One candidate at a time, the effective electron mass of 13 crystals that contain gallium is calculated with vdW-DF-C09 in SIESTA until one lies within 0.02 mₑ of 0.28 mₑ. For each candidate, the minimum direct gap is already known from earlier calculations:

```
candidate,structure,minimum direct gap (eV)
Ga5As2P3,R3m,0.872
Sc2GaInO6,P-3m1,2.001
GaIn4P5,I-4,0.718
LaGaO3,cubic perovskite,3.566
Ga2Cu2SeS3,C2,0.752
Al2GaB3N6,Cm,2.121
GaB3PN3,Cm,1.242
Ga6SbAsP4,C222,0.712
GaBP2,P3m1,0.987
AlGaIn2O6,P-6m2,1.892
GaN,wurtzite,1.786
YGa5N6,Cm,1.710
Ga2TeSe,P6_3mc,0.350
```

In earlier results for crystals that contain gallium, the effective electron mass is mostly larger where the minimum direct gap is larger. This is used to choose the next candidate.

The search opens with Ga6SbAsP4, which gives 0.07 mₑ. Too low. Next comes YGa5N6, whose minimum direct gap is larger, at 1.710 eV, and its result is 0.17 mₑ. This is too low, so a crystal with a larger minimum direct gap is next: Al2GaB3N6, with 2.121 eV. It gives 0.55 mₑ. Linear estimation from the last two results suggests a minimum direct gap of about 1.829 eV. With 1.786 eV, GaN is the nearest candidate left. It yields 0.16 mₑ. Drawing a straight line through the two latest results gives a minimum direct gap of about 1.889 eV. Among the remaining crystals, AlGaIn2O6 (1.892 eV) is nearest, with a result of 0.22 mₑ. The value lies below the target, so the search turns to a larger minimum direct gap and takes Sc2GaInO6, at 2.001 eV. This gives 0.28 mₑ. Thus the crystal being looked for is found after six runs.